AlGaW2S8 (Cm): reaching a set mean nearest-neighbour distance by adjusting shear strain between [010] and [100]

The question for AlGaW2S8 (Cm) is at which shear strain between [010] and [100] its mean nearest-neighbour distance reaches 2.3189 Å, within 0.0006 Å. I am answering it with r2SCAN calculations in the unnamed code. Runs are possible only at 0, +2.25, +4.5 and +6.75 %, so the answer has to come from these settings.

At 0 % I get 2.3212 Å.
Since the first value, taken at one end of the available settings, was too high, the remaining candidates all lie on a single side. Next comes +2.25 %, and it gives 2.3193 Å.
Since this is within the tolerance, no further runs were needed.